Our question concerns NiSb2 (Pnnm): for which thickness of a film with (010) faces is its density of states near the Fermi level equal to 0.442 states/eV per atom, within a tolerance of 0.020 states/eV per atom? We answer it by calculation, using VASP 6.6.1 with r2SCAN. In the present case, a calculation can be run at 6.3, 9.4, 12.5 and 15.7 Å only.

To begin with, we try 6.3 Å, and the result is 0.817 states/eV per atom.

Since the first run sat at the edge of the available settings and its value was too high, the remaining settings all lie on one side. Of these, 9.4 Å is tried next and gives 0.504 states/eV per atom.

We are still short of the target, although the direction is right. We therefore proceed to 15.7 Å and find 0.443 states/eV per atom.

This is within the tolerance of the target, so the search ends here after three runs.